This section looks for the biaxial strain in the (0001) plane at which the mean nearest-neighbour distance of ScGaAu (P6_3mc) comes to 2.690 Å (to within 0.003 Å). The calculations use PET-MAD-S 1.6 in UPET. A run may be requested at -1.6, -0.8, 0, +0.8 and +1.6 %, but not at any other setting.

A first calculation at 0 % yields 2.679 Å.
The value so far is too low. Since stretching a crystal usually moves its atoms apart, the next setting to try is +0.8 %, which gives 2.692 Å.
The result falls within the tolerance, so no further runs are needed. In all, two runs were made.
If we interpolate between the runs, the value of exactly 2.690 Å corresponds to about +0.677 %.